The Grüneisen parameter is calculated with PBEsol in VASP for one candidate at a time, until one of 11 crystals that contain silicon gives 0.201 within 0.050. Values of formation energy already calculated for the candidates are collected in the following table.

```
candidate,formation energy (eV/atom)
Si3C (P3m1),0.2746
FeSi (P2_13),-0.6441
ScZrCo4Si4 (Cmmm),-0.8744
ZrPdSi (half-Heusler),-0.8248
ScZrNi4Si4 (Cmmm),-0.8794
YSi (Cmcm),-0.9287
SiGe (P-6m2),0.0195
Mg8SiSn3 (Pm-3m),-0.1893
CaGaSiH (P3m1),-0.4303
Si5C (I-4m2),0.2262
MgSiSe3 (R-3),-0.6395
```

For crystals that contain silicon, earlier calculations indicate that the Grüneisen parameter is mostly smaller where the formation energy is higher. Candidates are selected with this in mind.

The first candidate is Mg8SiSn3, with a Grüneisen parameter of 1.402.

Too high. A higher formation energy is chosen next, that of Si3C (0.2746 eV/atom), which yields -0.135.

The linear estimate based on the last two results is a formation energy of 0.1732 eV/atom. Si5C, with 0.2262 eV/atom, is the closest candidate left, and 0.226 is obtained.

The crystal sought is thus identified after three runs.